Sought is the one among 17 point defects in crystals that contain arsenic whose change in volume per atom equals 1.179 % within 0.090 %. Each candidate is calculated in turn with GFN1-xTB using tblite.

For each candidate, earlier calculations provide the distance to the site's neighbours:

| candidate | crystal structure | defect | mean distance to neighbours (Å) |
|---|---|---|---|
| AlGaAsP | Pm | Sb-doped, cell of 48 atoms | 2.62 |
| Al4SbAs2P | P-42m | N-doped, cell of 64 atoms | 2.02 |
| Al2Ga2AsP3 | Fmm2 | Sn-doped, cell of 32 atoms | 2.64 |
| Ga5In2As2P5 | R3m | 16.7% Se | 2.55 |
| Ga3AlAs4 | P-42m | Ge-doped, −1.2% biaxial strain in the (001) plane, cell of 32 atoms | 2.58 |
| Al3BAs4 | R3m | Ga-doped, cell of 32 atoms | 2.43 |
| Ga2InAs2P | P3m1 | 5.56% S | 2.56 |
| Al3Ga4As7 | Cm | Te-doped, cell of 28 atoms | 2.66 |
| Al4GaAs5 | Cm | 12.5% Cd | 2.82 |
| AlGa5As6 | Cm | 20% Sn | 2.71 |
| AlGa2InAs4 | R3m | Hg-doped, cell of 48 atoms | 2.69 |
| Ga2AsP | P-4m2 | 6.25% Si, +1% biaxial strain in the (001) plane | 2.32 |
| AlGaInAs3 | P3m1 | Pb-doped, cell of 24 atoms | 2.76 |
| Al5As2P3 | R3m | Sb-doped, cell of 30 atoms | 2.57 |
| AlGa3InAs5 | R3m | Sn-doped, cell of 30 atoms | 2.67 |
| GaAlAs2 | P3m1 | Cd-doped, cell of 36 atoms | 2.69 |
| Ga2InAs3 | Imm2 | Si-doped, cell of 30 atoms | 2.49 |

In earlier results for point defects in crystals that contain arsenic, those with a larger distance to the site's neighbours were mostly the ones with a larger change in volume per atom. This is used to pick the next candidate. A first calculation, for Hg-doped AlGa2InAs4, yields a change in volume per atom of 0.649 %. This is too low, so a crystal with a larger distance to the site's neighbours comes next: Al4GaAs5 with 12.5% Cd, whose distance to the site's neighbours is 2.82 Å. It gives 2.741 %. From a linear estimate through the last two results, the target lies near a distance to the site's neighbours of 2.72 Å. The closest remaining candidate is AlGa5As6 with 20% Sn, at 2.71 Å, which gives 1.195 %. Since the result falls within the tolerance of the target, this crystal is the answer and the search ends.